Locating a crystal with a given density among crystals of four elements

Among 16 crystals of four elements, the one with a density of 8.42 g/cm³, within 0.30 g/cm³, is sought. The density is calculated for one candidate at a time, with PET-OMAD-S in UPET. Known values of mean atomic mass are given for all candidates in the following table.

```
candidate            mean atomic mass (u)
NbVCO (R3m)                         42.96
Mg2VInO6 (Cc)                       31.04
AlGa3AsP3 (Cm)                      50.50
Al4Ga2P5N (P3m1)                    34.69
TiAlCoCu (P4mm)                     49.33
Ba2HfTiO6 (P4/mmm)                  59.70
ZrHf2BC2 (P3m1)                     80.51
TiZn2Ni2Au (P4mm)                   82.16
SnPbTeSe (R3m)                     133.12
NaLiAl2Se4 (C222_1)                 49.97
BaSrIrO4 (I4mm)                     68.74
LiGaCdPt (F-43m)                    96.04
MgSc4ZnS8 (F-43m)                   37.57
Ga3In2As4P (R3m)                    76.95
YTaPb2O6 (Amm2)                     78.03
Zn2AgBiO4 (Pmc2_1)                  63.95
```

For crystals of four elements, earlier results indicate that mean atomic mass and density mostly rise together. The candidates are chosen with this in mind.

The first candidate is LiGaCdPt. Its density comes out as 10.33 g/cm³.

The result is too high. A lower mean atomic mass is therefore sought. Ga3In2As4P is chosen (76.95 u), and it gives 5.24 g/cm³.

The target is placed at a mean atomic mass of about 88.88 u by a straight line. The nearest candidate left is TiZn2Ni2Au, with 82.16 u. It gives 10.35 g/cm³.

Too high a value is found. Next comes YTaPb2O6, whose mean atomic mass is lower, at 78.03 u. The result is 8.46 g/cm³.

With this crystal, the search is complete after four runs.